## Screening crystals that contain platinum for a target transverse speed of sound

Among 12 crystals that contain platinum, a crystal with a transverse speed of sound of 2.885 km/s, within 0.050 km/s, was sought. Candidates were calculated one after another with MACE-MPA-0 in MACE 0.3.16.

The table below gives the mean atomic mass of every candidate, which was known beforehand.

<table>
<tr><th>candidate</th><th>mean atomic mass (u)</th></tr>
<tr><td>NiPt2Ge2 (Amm2)</td><td>118.8</td></tr>
<tr><td>Pt5IrSiGe2 (Pm)</td><td>149.0</td></tr>
<tr><td>Ni3PtSi3Ge (Pm)</td><td>66.0</td></tr>
<tr><td>Cu2PtRh (P3m1)</td><td>106.3</td></tr>
<tr><td>MnPtGe (P4_2/mmc)</td><td>107.5</td></tr>
<tr><td>AgAu2Pt (P2/m)</td><td>174.2</td></tr>
<tr><td>ScTaGa2Pt2 (Pmc2_1)</td><td>125.9</td></tr>
<tr><td>MnPtSn (P4_2/mmc)</td><td>122.9</td></tr>
<tr><td>Co3PdPt2 (P3m1)</td><td>112.2</td></tr>
<tr><td>Fe2CoPt (Cmmm)</td><td>91.4</td></tr>
<tr><td>CuPt (P4/mmm)</td><td>129.3</td></tr>
<tr><td>NiPt5SiGe2 (Pm)</td><td>134.2</td></tr>
</table>

For crystals that contain platinum, a higher mean atomic mass had mostly coincided with a lower transverse speed of sound in earlier results, so candidates were selected with this in mind. The search began with AgAu2Pt, which gave 1.436 km/s. This was too low, so a crystal with a lower mean atomic mass was tried next: Fe2CoPt, with a mean atomic mass of 91.4 u. It gave 2.647 km/s. Based on a linear estimate from the last two results, the target corresponded to a mean atomic mass of about 75.1 u. Next came Ni3PtSi3Ge, the nearest remaining candidate (66.0 u), which gave 2.877 km/s. With this result the crystal being looked for had been found, after three runs.